Selecting among crystals that contain nickel by density

Among 10 crystals that contain nickel, one is sought whose density is 4.6 g/cm³, within 0.1 g/cm³. Each candidate is calculated in turn, using PBEsol in the unnamed plane-wave code. The table below lists the mean atomic mass of each candidate. These values are already known.

```json
[
  {"candidate": "Ni3Ge", "structure": "Cu3Au type", "mean atomic mass (u)": 62},
  {"candidate": "Ni3Ge", "structure": "P4mm", "mean atomic mass (u)": 62},
  {"candidate": "MnNiGe", "structure": "P6_3/mmc", "mean atomic mass (u)": 62},
  {"candidate": "NiO", "structure": "P4_2/mnm", "mean atomic mass (u)": 37},
  {"candidate": "NiSn3", "structure": "Cu3Au type", "mean atomic mass (u)": 104},
  {"candidate": "NiO2", "structure": "R-3m", "mean atomic mass (u)": 30},
  {"candidate": "LaNiO3", "structure": "cubic perovskite", "mean atomic mass (u)": 49},
  {"candidate": "YNi2B2C", "structure": "I4/mmm", "mean atomic mass (u)": 40},
  {"candidate": "AlNi", "structure": "CsCl type", "mean atomic mass (u)": 43},
  {"candidate": "NiI2", "structure": "R-3m", "mean atomic mass (u)": 104}
]
```

Earlier work on crystals that contain nickel gives a rule. A higher mean atomic mass mostly means a higher density. The search follows this rule. The first calculation is for Ni3Ge (Cu3Au type). Its density is 9.4 g/cm³. The result is too high. The next candidate is NiO2, with a lower mean atomic mass of 30 u. It gives 4.6 g/cm³. This crystal is the one sought. The search took two runs.